Among 14 crystals that contain cadmium, we look for a band gap of 1.319 eV within 0.090 eV, computing each candidate with r2SCAN in GPAW. Before the search starts, we list the formation energy of each candidate from earlier calculations.

\begin{tabular}{lr}
\hline
candidate & formation energy (eV/atom) \\
\hline
ZnCd9Hg2S12 (Cm) & -0.738 \\
CdSnBiSb (I2\_12\_12\_1) & -0.022 \\
AlCdS2Cl (P2/m) & -0.954 \\
MgCdHg2Se4 (Pmm2) & -0.689 \\
CdHg3As8 (C222) & -0.027 \\
CdSiAs2 (I-42d) & -0.206 \\
Cd2HgC3N6 (C2/m) & 0.123 \\
Cd2PbTe2Se (Cm) & -0.538 \\
Mg2ZnCdHg2Te6 (Pmn2\_1) & -0.599 \\
Cd4HgSe5 (Imm2) & -0.659 \\
CsRbCd2Br6 (Fm-3m) & -1.566 \\
Mg2CdWO6 (Imm2) & -2.167 \\
CdF2 (rutile) & -2.429 \\
CdSnPbCl6 (P312) & -1.230 \\
\hline
\end{tabular}

Among crystals that contain cadmium, a higher formation energy has mostly gone together with a smaller band gap in earlier results, and the search makes use of this. The first candidate is MgCdHg2Se4, and its band gap comes out as 0.642 eV. To raise the result, we pick CdSnPbCl6, whose formation energy is lower at -1.230 eV/atom. The calculation gives 2.167 eV. From a linear estimate through the last two points, the target lies at a formation energy of about -0.929 eV/atom. AlCdS2Cl, at -0.954 eV/atom, comes closest and returns 1.798 eV. The result lies above the target. We move to a higher formation energy and choose ZnCd9Hg2S12 (-0.738 eV/atom), which yields 1.288 eV. With its value inside the tolerance around the target of 1.319 eV, this crystal completes the search after four runs.